# Which of the crystals that contain manganese has the required band gap

We searched 9 crystals that contain manganese for a band gap of 2.5 eV (tolerance 0.1 eV), calculating one candidate after another with HSE06 in VASP 6.6.1. The crystal structures had been relaxed beforehand with PBE.

Each candidate's mean atomic mass, already known, is given below.

| candidate | mean atomic mass (u) |
|---|---|
| MnHgPb2O4 (P4/mmm) | 91.7 |
| Mn6Zn2CN (P4/mmm) | 48.6 |
| CaLi3MnAs3 (R-3) | 42.6 |
| LiMn2Te4 (spinel) | 89.6 |
| MnNiO3 (R-3) | 32.3 |
| MgMnF4 (Cmmm) | 25.9 |
| Ba3CaMn4O12 (P-3m1) | 43.2 |
| Mn2TeO (P3m1) | 63.4 |
| Mn2ZnCdS4 (Pm) | 52.0 |

Among earlier results for crystals that contain manganese, those with a higher mean atomic mass mostly have a smaller band gap, which guides the choice here.

Starting with Ba3CaMn4O12, we obtain 2.2 eV. The result is below the target, so we moved to CaLi3MnAs3, whose mean atomic mass is lower at 42.6 u. It gives 0.2 eV. CaLi3MnAs3 does not follow the rule of thumb: its result lies further from the target, so the mean atomic mass alone is not enough. We continued. Since the value falls short, we chose MgMnF4, with a lower mean atomic mass of 25.9 u, and obtained 5.2 eV. From the last two runs, a linear estimate points to a mean atomic mass of about 34.9 u. MnNiO3, with 32.3 u, is closest among the rest and yields 2.5 eV. This meets the target of 2.5 eV, so it is the crystal in question.